### Finding the biaxial strain in the (100) plane that gives Sc3AlN4 (Pmmm) a chosen volume per atom

Our target is a volume per atom of 10.38 Å³ for Sc3AlN4 (Pmmm), with a tolerance of 0.02 Å³. The setting we vary is the biaxial strain in the (100) plane, and each run uses PBEsol in Quantum ESPRESSO 7.5. The available settings are -0.75, 0, +0.75 and +1.5 %. Calculations at any other setting cannot be requested.

At 0 %, the first calculation gives 10.51 Å³. The current value is too high. Since stretching a crystal usually gives it more volume, the next setting has to lie on the side that corrects this, which is -0.75 %. It gives 10.39 Å³. With that, the target is reached within the tolerance and the workflow stops.